# A target basal-plane phonon-limited resistivity at 300 K among crystals of space group R-3m

The aim was to find, among 12 crystals of space group R-3m, one whose basal-plane phonon-limited resistivity at 300 K is 5 μΩ cm to within 1 μΩ cm, calculating candidates one after another with PBEsol in the unnamed plane-wave code.

From earlier calculations, the candidates have the following values of Drude plasma energy.

```
candidate,Drude plasma energy (eV)
Hf2C,4.13
Ti2C,3.68
NbW4,7.24
Mg2Ni3B,3.98
HfNbC2,5.72
Nb2Mo3,7.45
LuZrN2,6.46
Zr2C,3.85
Re2W3,7.94
Ta2Al3Ni,3.47
TaVC2,5.42
Zr2AlN,3.94
```

In earlier results for crystals of space group R-3m, the basal-plane phonon-limited resistivity at 300 K was mostly lower where the Drude plasma energy was higher. The search uses this as a guide. The first candidate is Zr2AlN, whose basal-plane phonon-limited resistivity at 300 K comes out as 27 μΩ cm. Since the result is too high, we chose NbW4, whose Drude plasma energy is higher at 7.24 eV, and obtained 4 μΩ cm. With this the target of 5 μΩ cm is met within the tolerance, and this crystal is the answer.